Target: a net spin moment per atom of 0.07 μB, within 0.01 μB, among 10 crystals of four elements. Each candidate is calculated in turn with revPBE in SIESTA 5.4.2. The candidates and their mean nearest-neighbour distance, taken from earlier calculations:

```
candidate	structure	mean nearest-neighbour distance (Å)
Ba2VSbO6	Pm	2.044
BaSrRu2O6	Imm2	2.145
HfMoN2F2	P-4m2	2.186
CoNiPCl	P3m1	2.241
Sr2NbRuO6	I4/m	2.145
Sr2ZrRuO6	I4/m	2.156
Ba2NbRuO6	Fm-3m	2.204
CaLu2CrO6	R-3	2.047
CaLa2CrO6	R-3	2.076
Sr2VSbO6	Pm	2.018
```

Among crystals of four elements, a larger mean nearest-neighbour distance has mostly gone with a larger net spin moment per atom in earlier results. The choice is guided by this. Ba2NbRuO6 is calculated first. Its net spin moment per atom comes out as 0.10 μB. To bring the result down, HfMoN2F2 is calculated next, with a smaller mean nearest-neighbour distance of 2.186 Å. It gives 0.33 μB. Contrary to the rule of thumb, the value for HfMoN2F2 lies further from the target. Evidently more than the mean nearest-neighbour distance matters. The search proceeds. Since the last value exceeds the target, a candidate with a smaller mean nearest-neighbour distance is chosen. CaLu2CrO6 (2.047 Å) gives 0.20 μB. The value lies above the target. A smaller mean nearest-neighbour distance is therefore sought, and Sr2VSbO6, at 2.018 Å, gives 0.07 μB. The target of 0.07 μB is met by this crystal. The search is complete after four runs.